The goal is a density of 4.8 g/cm³, within 0.3 g/cm³. There are 13 crystals of space group Pmm2 to choose from, and each is calculated with PBEsol in VASP 6.6.1 only when needed. For every candidate, the mean atomic mass is already available:

| candidate | mean atomic mass (u) |
|---|---|
| Zr2AlAuO6 | 50.24 |
| Ca2Mg2As2IBr | 60.68 |
| AlGa3Sb2P2 | 67.70 |
| Cu3Ag3Sn2 | 93.96 |
| Cu3Ag3SnSb | 94.34 |
| BaSnTeS | 103.92 |
| ZnPbSeS | 95.90 |
| Al3BAs2P2 | 37.94 |
| AlGa3Bi3P | 111.76 |
| TiAl3 | 32.20 |
| ScZrHf2 | 123.29 |
| Ga3AlAs4 | 66.98 |
| Si5Ge6Sn | 57.91 |

To pick the next candidate, we use a trend seen in earlier results for crystals of space group Pmm2: a higher mean atomic mass mostly comes with a higher density.

Starting with ScZrHf2, the result is 9.3 g/cm³. The result is too high, so the search moves to a lower mean atomic mass. For AlGa3Sb2P2, with 67.70 u, the value is 4.6 g/cm³. Here the search ends, since this is the crystal we wanted.